## The pressure that gives LuTaO4 (P-4m2) a chosen lattice parameter c

The target is a lattice parameter c of 5.3834 Å for LuTaO4 (P-4m2), within 0.0100 Å. The setting to vary is pressure. Each run uses PBE in GPAW 26.7.0. The settings at which a calculation may be performed are restricted to 0, 5, 10, 15 and 20 GPa.

Start at 5 GPa. The result is 5.3126 Å. So far the result was too low. It is known that pressure usually shortens the lattice parameters. That pointed to 0 GPa as the next setting. The run gave 5.3895 Å. This result is within the tolerance. In total the search used two runs.